# Work function as a selection criterion within films with (100) faces

We searched 16 films with (100) faces for one with a work function of 3.93 eV, to within 0.10 eV. Candidates were calculated one after the other with PBE in VASP 6.6.1. The table below gives the mean nearest-neighbour distance for each candidate, as obtained in earlier calculations.

```
candidate      crystal structure    film  mean nearest-neighbour distance (Å)
VPt4Mo(100)                 C2/m   8.4 Å                                2.696
CrO2(100)               P4_2/mnm   6.7 Å                                1.839
Si3GeC2(100)               I-4m2   9.8 Å                                1.965
ScNi2Si2(100)             I4/mmm   7.6 Å                                2.357
PtIrO4(100)              P-42_1m   9.1 Å                                1.971
NbWO4(100)                  Cmmm   7.0 Å                                1.952
TiWO4(100)                  Cmmm  13.4 Å                                1.928
InBi(100)                 P4/nmm   7.5 Å                                3.253
NbWMo(100)                  Fmm2   8.0 Å                                2.599
YTiSi(100)                P4/nmm   6.1 Å                                2.716
ZrHfGe2(100)                Pmmn   6.0 Å                                2.743
WSiGe(100)                  Cmmm   4.7 Å                                2.610
CaPd2As2(100)             I4/mmm   8.7 Å                                2.603
CoNi2Si6(100)               Immm   5.7 Å                                2.318
W3Mo2(100)                  C2/m   6.5 Å                                2.619
Ca6MgAu(100)                C2/m  17.7 Å                                3.052
```

Earlier results for films with (100) faces show that those with a larger mean nearest-neighbour distance mostly have a smaller work function. We use this to guide the choice of candidates.

A first calculation for PtIrO4(100) gives 6.66 eV.

Since the result is too high, we moved to a larger mean nearest-neighbour distance and calculated InBi(100) (3.253 Å), obtaining 3.98 eV.

With this result, the crystal is identified after two runs.